Which of 14 crystals of four elements has a formation energy of -0.6135 eV/atom, within 0.1000 eV/atom? We compute the formation energy one candidate at a time with r2SCAN in VASP. Each candidate's mean nearest-neighbour distance, from earlier calculations:

```json
[
  {"candidate": "TaNb5Al4Mo6 (C2)", "mean nearest-neighbour distance (Å)": 2.5969},
  {"candidate": "ZnCd2TeSe2 (P-3m1)", "mean nearest-neighbour distance (Å)": 2.8126},
  {"candidate": "CsLaTi2O6 (P4/mmm)", "mean nearest-neighbour distance (Å)": 2.1413},
  {"candidate": "CdHgSeS (R3m)", "mean nearest-neighbour distance (Å)": 2.5921},
  {"candidate": "Be3HgSe2S2 (Pmm2)", "mean nearest-neighbour distance (Å)": 2.2233},
  {"candidate": "HfTiGeO6 (Imm2)", "mean nearest-neighbour distance (Å)": 2.0300},
  {"candidate": "In2CdSnAs4 (I-42m)", "mean nearest-neighbour distance (Å)": 2.6338},
  {"candidate": "In5CuSe4S4 (Cmm2)", "mean nearest-neighbour distance (Å)": 2.4620},
  {"candidate": "HfTaRu2O8 (C2/m)", "mean nearest-neighbour distance (Å)": 2.0038},
  {"candidate": "CdPtTeSe (P4/mmm)", "mean nearest-neighbour distance (Å)": 2.7909},
  {"candidate": "Zr2AlWN4 (Cm)", "mean nearest-neighbour distance (Å)": 2.0854},
  {"candidate": "YScC3N6 (Cm)", "mean nearest-neighbour distance (Å)": 1.4121},
  {"candidate": "Zn2AgBO4 (I-42m)", "mean nearest-neighbour distance (Å)": 1.7215},
  {"candidate": "Al2NiCu4Ag (Pm)", "mean nearest-neighbour distance (Å)": 2.5411}
]
```

For crystals of four elements, earlier results mostly pair a larger mean nearest-neighbour distance with a higher formation energy, and this guides the search. The search begins with CsLaTi2O6, at -3.2489 eV/atom. Below the target, hence ZnCd2TeSe2 next, whose mean nearest-neighbour distance of 2.8126 Å is larger. Result: -0.4762 eV/atom. A linear estimate from the last two results points to a mean nearest-neighbour distance near 2.7794 Å, so we take CdPtTeSe (2.7909 Å), the nearest remaining, and get -0.2723 eV/atom. Contrary to the rule of thumb, CdPtTeSe moved the result away from the target. The mean nearest-neighbour distance alone does not decide, and the search continues. Since the value is too high, we pick In2CdSnAs4 with its smaller mean nearest-neighbour distance (2.6338 Å) and obtain -0.2980 eV/atom. Above the target, hence In5CuSe4S4 next, whose mean nearest-neighbour distance of 2.4620 Å is smaller. Result: -0.6751 eV/atom. The result is within tolerance, so this is the crystal sought, and the search ends after five runs.